## Finding the biaxial strain in its plane that gives GeSe (single layer) the ionisation energy we want

We run VASP 6.6.1 with PBE on GeSe (single layer) and change the biaxial strain in its plane until the ionisation energy lands on 4.606 eV, within 0.020 eV. Here the calculations cover 0, +0.75, +1.5 and +3 % and no other settings.

Running first at 0 %, we get 4.508 eV. Starting at an end of the range, we get a value that is too low. That leaves one direction to search in. +1.5 % comes next and gives 4.724 eV. Fitting a straight line to the last two results, we land at roughly +0.68 %. The closest setting is +0.75 %, and there we get 4.619 eV. We now hit 4.606 eV within the tolerance, which finishes the search after three runs.